**Adjusting the density of SiO2 (rutile) by varying the biaxial strain in the (001) plane**

For SiO2 (rutile), the biaxial strain in the (001) plane is to be found at which the density comes to 4.416 g/cm³ ± 0.007 g/cm³. Each setting is calculated with BKS in LAMMPS. Calculations are available only at the following settings: -0.8, 0, +0.8 and +1.6 %.

At +0.8 %, the starting point, the calculation gives 4.312 g/cm³. So far the result is too low. It is known that stretching a crystal usually lowers its density. The search therefore continues with 0 %, and the calculation returns 4.362 g/cm³.

A linear estimate from the last two points puts the target near −0.86 %, so the run is made at −0.8 %, the closest setting available, and gives 4.411 g/cm³. The result lies close enough to the target of 4.416 g/cm³, and the search stops after three runs.